# AlIn2As2P (Imm2): adjusting share of In replaced by Ga to reach a chosen band gap

This search fixes the share of In replaced by Ga for which AlIn2As2P (Imm2) reaches a band gap of 0.644 eV, give or take 0.040 eV. Calculations: PBEsol, the unnamed code. The only settings we can calculate are 0, 25, 50, 75 and 100 %.

First run at 50 %: 0.899 eV. Above target, direction unknown. Second run at 0 %: 0.533 eV. From the last two runs a straight line gives roughly 15 %. We take 25 % as the nearest setting. Result: 0.657 eV. This is within the tolerance, so the search stops here.